The pressure at which AlBiO3 (Pmm2) reaches a target lattice parameter c

This section records a search for the pressure that brings the lattice parameter c of AlBiO3 (Pmm2) to 5.106 Å, with a tolerance of 0.009 Å. All runs use MACE-MPA-0 in MACE. Calculations are available only at the following settings: 0, 3, 6 and 12 GPa.

The search begins at 0 GPa, which gives 5.282 Å. It is known that pressure usually shortens the lattice parameters. With the current value too high, the next run therefore uses 6 GPa and returns 5.147 Å. This is closer, but not yet close enough, so 12 GPa is tried next, further in the same direction. It gives 5.107 Å. This value is acceptable, being within the tolerance, and the search concludes with three runs in all.